Lattice parameter a of TiPtTe4 (P2/m) as a function of pressure

The aim here is to find the pressure at which TiPtTe4 (P2/m) has a lattice parameter a of 5.72 Å, give or take 0.01 Å. Each run uses rev-vdW-DF2 in VASP 6.6.1. Runs can be done only at 0, 2, 4 and 6 GPa, and at no other settings.

Run one is at 0 GPa and comes out at 5.99 Å.

The current value is too high. It is known that pressure usually shortens the lattice parameters, so 2 GPa is the sensible next setting. It gives 5.84 Å.

A straight line through the last two runs reaches the target at about 3.6 GPa. The nearest available setting is 4 GPa, which gives 5.77 Å.

A linear estimate from the last two runs points to about 5.4 GPa. The closest setting we can use is 6 GPa, and it gives 5.72 Å.

This is close enough to 5.72 Å, and the search ends.